A crystal with a chosen band gap among crystals that contain gallium

The task in this entry is to find, among 11 crystals that contain gallium, one whose band gap is 4.7 eV within 0.2 eV. Each candidate is calculated separately with HSE06 in VASP. Before these calculations I relaxed the crystal structures with a different method, PBEsol.

The table below gives the known mean atomic mass of all candidates.

\begin{tabular}{lrr}
\hline
candidate & structure & mean atomic mass (u) \\
\hline
Sc5GaN6 & P-6m2 & 31.55 \\
Ga2AsN & Pmc2\_1 & 57.09 \\
GaSbTe2Se & C2 & 105.13 \\
Al5GaN6 & P3m1 & 24.06 \\
AlGaInP3 & Pmm2 & 50.74 \\
Ga2SbP & I-42d & 73.05 \\
GaN & NiAs type & 41.87 \\
CaLi3GaTe4 & P-43m & 71.22 \\
GaInHgTe4 & Aem2 & 127.93 \\
LuGaO3 & R3c & 58.54 \\
ScGaN2 & P-4m2 & 35.67 \\
\hline
\end{tabular}

For crystals that contain gallium, earlier results show that a smaller band gap mostly comes with a higher mean atomic mass. This guides my choice among the candidates.

I start with GaN and obtain 2.6 eV. The value falls short of the target. Next comes Sc5GaN6, with a lower mean atomic mass of 31.55 u, and it gives 2.1 eV. This goes against the rule: Sc5GaN6 lies further from the target than before. So mean atomic mass alone does not settle the matter, and I continue. Since the result lies below the target, I choose a candidate with a lower mean atomic mass. It is Al5GaN6 (24.06 u), and the result is 4.8 eV. The search is complete after three runs, since this is the crystal sought.